The target was a density of 4.67 g/cm³ for LiIO3 (P6_3), within 0.01 g/cm³, reached by varying the strain along [0001] under uniaxial stress. The calculations used PBEsol in SIESTA. Runs were possible only at 0, +1, +2 and +3 %.

The first run, at 0 %, gave 4.74 g/cm³. The last value came out too high. As stretching a crystal usually lowers its density, the appropriate side was clear, and +1 % produced 4.71 g/cm³.

A straight line through the last two runs reached the target at about +2.3 %. The nearest available setting, +2 %, gave 4.67 g/cm³. That met the target of 4.67 g/cm³ within the tolerance, which closed the search.